CuAu2Sn3 (C2/m): setting the mean nearest-neighbour distance by changing the biaxial strain in the (001) plane

At which biaxial strain in the (001) plane does the mean nearest-neighbour distance of CuAu2Sn3 (C2/m) reach 2.7464 Å, within 0.0006 Å? Calculations with PBE in GPAW answer this. Only the values 0, +0.5, +1 and +1.5 % can be sampled in the calculations.

The first run, at +0.5 %, gives 2.7417 Å. The value so far is too low. We know that stretching a crystal usually moves its atoms apart. The next run therefore used +1 %. It gave 2.7445 Å. A linear estimate from the last two runs puts the target near +1.34 %. The closest setting is +1.5 %. It gives 2.7475 Å. The results for +1 % and +1.5 % lie on either side of the target of 2.7464 Å. These settings are neighbours. Neither is within the tolerance, so no setting fits. The nearest result is 2.7475 Å, from +1.5 %. Between the two, a straight line reaches the target at about +1.32 %.

The runs are collected in the table that follows, in the order they were carried out.

```
strain (%)  mean nearest-neighbour distance (Å)
0.5                                      2.7417
1                                        2.7445
1.5                                      2.7475
```